We seek the biaxial strain in the (001) plane at which TiO2 (I4_1/amd) has a volume per atom of 11.23 Å³. A deviation of 0.01 Å³ is accepted. The volume per atom is calculated with PET-OMAD-S, using UPET 0.3.1. The choice of setting is limited. A run can be made at -2.4, -1.2, 0, +1.2 and +2.4 % only.

The search starts at -2.4 %, which gives 11.19 Å³.

The current value is too low. We recall that stretching a crystal usually gives it more volume. This points to 0 % as the next setting, and the calculation gives 11.30 Å³.

Drawing a straight line through the last two points, we expect the target near -1.5 %. The run at -1.2 %, the nearest setting, gives 11.23 Å³.

That value falls within the tolerance, and the search stops here.